### The longitudinal speed of sound across crystals that contain oxygen: a search for a set value

The aim is to identify, among 13 crystals that contain oxygen, a crystal whose longitudinal speed of sound is 9.0 km/s within 0.1 km/s. Candidates are calculated sequentially with rigid-ion Morse, using LAMMPS. The candidates and their volume per atom, known from earlier calculations, are as follows.

| candidate | structure | volume per atom (Å³) |
|---|---|---|
| TiCo2SnO6 | R3 | 11.0 |
| TiSnO4 | I-4m2 | 12.3 |
| Mg2SnO4 | Pbam | 11.2 |
| Ba3Zr2O7 | I4/mmm | 16.1 |
| Si6GeSnO16 | C2/m | 8.9 |
| Ba2Zr2Ge3O12 | R-3 | 12.5 |
| TiSi2Ge4SnO16 | Pmm2 | 9.6 |
| BaSrZr2O6 | P4/mmm | 14.6 |
| MgZn3Ge2O8 | R-3m | 10.1 |
| MgZnO2 | R-3m | 9.3 |
| ZrNiO3 | R-3 | 11.8 |
| Al2SnO5 | Pnma | 11.4 |
| MgGeO3 | Pnma | 9.4 |

For crystals that contain oxygen, earlier results indicate that the longitudinal speed of sound is mostly lower where the volume per atom is larger. This trend is used to select the next candidate.

The first candidate is Ba2Zr2Ge3O12, with a calculated longitudinal speed of sound of 6.1 km/s. As the result lies below the target, Si6GeSnO16 is chosen next for its smaller volume per atom of 8.9 Å³. It yields 10.0 km/s. A straight line through the last two results places the target at a volume per atom of about 9.8 Å³. Of the remaining candidates, TiSi2Ge4SnO16 comes closest, at 9.6 Å³, and gives 9.0 km/s. With this result the target of 9.0 km/s is met within the tolerance, and the search among the crystals ends here.